## Locating the biaxial strain in the (001) plane at which AlAs (zinc blende) reached the desired minimum direct gap

The question was at which biaxial strain in the (001) plane the minimum direct gap of AlAs (zinc blende) would reach 1.956 eV, within 0.007 eV. Calculations with PBEsol in VASP were used to answer it. No settings other than -3, -2, -1 and 0 % could be used for the runs.

At -3 %, the first calculation yielded 2.006 eV.
The first run used the extreme setting at one end of the available range, and its value was already too high. Only settings on one side of it could therefore bring the value down, and the next run used -1 %, which gave 1.938 eV.
The target was bracketed by the runs at -3 % and -1 %. A run at -2 %, which lay between them, gave 1.975 eV.
-2 % and -1 % were neighbouring settings, and the target of 1.956 eV lay between their results, yet neither came within the tolerance. The closer was -1 %, with 1.938 eV. A straight line between the two results reached the target at about -1.5 %.